For InN (wurtzite), the pressure is sought at which the density equals 7.10 g/cm³ within a tolerance of 0.01 g/cm³. The calculations are done with AM05 in ABINIT 10.8.3. Calculations can be carried out only at the following settings: 0, 1.5, 3 and 4.5 GPa.

Starting at 0 GPa, the calculation gives 6.88 g/cm³. The current value is too low. It is known that pressure raises the density, so the search continues with 3 GPa, which yields 7.03 g/cm³. The straight line through the two most recent results meets the target at roughly 4.4 GPa. At 4.5 GPa, the nearest setting available, the result is 7.10 g/cm³. The result agrees with the target of 7.10 g/cm³ within the tolerance, so the search is complete after three runs.

A complete list of the runs, given in the order in which they were performed, is provided in the table below.

```
pressure (GPa)  density (g/cm³)
0                          6.88
3                          7.03
4.5                        7.10
```